I want to find the share of Ge replaced by Si at which Pt2Ge (P-62m) has a volume per atom of 15.308 Å³, to within 0.050 Å³. The runs use SevenNet-0 in SevenNet. For reference, the settings that can be run are 0, 33.3, 66.7 and 100 %. Values in between cannot be computed directly.

First run: at 0 %, the value is 15.880 Å³. The starting point was the extreme setting, and the value it produced was too high. Because no setting lies further out, the remaining candidates are all on one side. Running 66.7 % gives 15.290 Å³. That is close enough to the target of 15.308 Å³, and the search stops after two runs. Interpolated between the runs, 15.308 Å³ exactly corresponds to roughly 64.7 %.